Target: density of 5.590 g/cm³, tolerance 0.100 g/cm³, among 10 crystals that contain beryllium. Density is computed per candidate, using BEEF-vdW in VASP. Mean atomic mass, already available, per candidate:

```
candidate     structure  mean atomic mass (u)
NaBeBi         P6_3/mmc                    80
MgBeSi2As4          I-4                    49
MgBePb2As4          I-4                    93
NaBeSb         P6_3/mmc                    51
NaBeAs         P6_3/mmc                    36
ZnBeGe2N4           I-4                    34
MgBeGe2As4          I-4                    60
NaBeP          P6_3/mmc                    21
BeTe        zinc blende                    68
BeS            P4_2/mnm                    21
```

The choice follows a trend seen before in crystals that contain beryllium. A higher mean atomic mass there mostly means a higher density.

Starting with NaBeAs, the density comes out as 3.090 g/cm³. The result is below target, so NaBeBi, with a higher mean atomic mass of 80 u, is next. It gives 5.224 g/cm³. From a linear estimate, the target lies at a mean atomic mass of about 88 u. MgBePb2As4 has 93 u and yields 5.660 g/cm³. That matches the target of 5.590 g/cm³, so this crystal is the answer. Search closed after three runs.